Which of 9 crystals that contain cobalt has a density of 13.08 g/cm³, within 0.10 g/cm³? The density is calculated with PET-OMat-S in UPET 0.3.1, one candidate at a time. The table below gives the known mean atomic mass of each candidate.

```
candidate      structure  mean atomic mass (u)
MnFe3Co10           P3m1                    58
Mg2CdCo3O6          P3m1                    36
FeCoNi2             R-3m                    58
ZrCoBi      half-Heusler                   120
AlCo2Cu             P3m1                    52
Co7W                Pmm2                    75
Co4NiCu2Ru          P2/m                    65
Fe2Co3Au3           Pmmm                   110
Fe2CoPd              R3m                    69
```

The choice of candidates follows a trend seen in earlier results for crystals that contain cobalt, where a higher mean atomic mass mostly goes with a higher density. Candidate 1 is Co7W, and the result is 10.84 g/cm³. Since the value falls short of the target, a crystal with a higher mean atomic mass is chosen next. This is Fe2Co3Au3, at 110 u, which gives 13.15 g/cm³. This crystal therefore meets the criterion, and the search stops after two runs.